# Search among crystals of space group Pmm2 that contain sulfur for a target formation energy

The question is which of 10 crystals of space group Pmm2 that contain sulfur has a formation energy of −0.28 eV/atom, within 0.04 eV/atom. The formation energy is calculated with SevenNet-0 in SevenNet, one candidate at a time. The volume per atom of each candidate is known from earlier calculations. The values are listed below.

```
candidate     volume per atom (Å³)
Ge8Te3Se3S2                 25.209
K2In2TeSO2                  27.529
K2Al2TeSO2                  22.822
K2Ga2TeSO2                  23.570
Pb2SeS                      28.700
Hg2Pb2Te2SeS                37.452
ZnCd2TeSeS                  28.443
Ta3NbS10                    22.707
TiSnPb2S6                   26.070
Mg3Cd3SeS5                  19.955
```

Guide for the search: earlier results for crystals of space group Pmm2 that contain sulfur. In these, the formation energy is mostly higher where the volume per atom is larger.

First, Ta3NbS10 is tried. Its formation energy is −0.68 eV/atom.

The value lies below the target. So the next candidate should have a larger volume per atom. K2In2TeSO2 is chosen, at 27.529 Å³. Its result is −1.07 eV/atom.

The result for K2In2TeSO2 moved away from the target. This goes against the rule of thumb. The volume per atom is not all that counts. Since the value is too low, Hg2Pb2Te2SeS follows. Its volume per atom of 37.452 Å³ is larger. The calculation gives −0.26 eV/atom.

This crystal matches the target of −0.28 eV/atom. The search is complete after three runs.